We looked for the strain along [001] under uniaxial stress that brings the minimum direct gap of Al2Ga2SnO8 (C2/m) to 2.41 eV, with a tolerance of 0.01 eV, using PBE in VASP. Only the settings 0, +1, +2 and +3 % were possible for the runs.

We started at 0 % and got 2.58 eV. The value from the first run, at the extreme setting, was too high. With only one direction left to go, we moved on to +2 %. This run gave 2.47 eV. A linear estimate based on the last two runs gives about +3.1 %. We ran +3 %, as close to that as possible, and obtained 2.41 eV. We stopped here, since this result is within the tolerance. In total the search took three runs.